### Adjusting the share of Ta replaced by Zr to obtain a given longitudinal speed of sound in TaC (rock salt)

I looked for the share of Ta replaced by Zr at which the longitudinal speed of sound of TaC (rock salt) reaches 6.078 km/s, within 0.070 km/s, by calculating it with PET-OMAD-S in UPET. Only 0, 25, 50, 75 and 100 % can be used as settings.

Starting at 50 %, I obtain 6.743 km/s.

The value is too high. Since one run alone does not indicate the direction, I tried 100 % next and obtained 7.873 km/s.

Drawing a straight line through the two most recent results puts the target at roughly 21 %. The nearest setting I can use is 25 %. It gives 6.271 km/s.

That moved the result toward the target without reaching it, so the next run was further along, at 0 %. It yields 5.934 km/s.

Since the target of 6.078 km/s lies between the results of the adjacent settings 0 % and 25 %, and neither is within the tolerance, the search stops here without a match. I take 0 % as the closest setting (5.934 km/s). A linear estimate puts the target at about 11 %.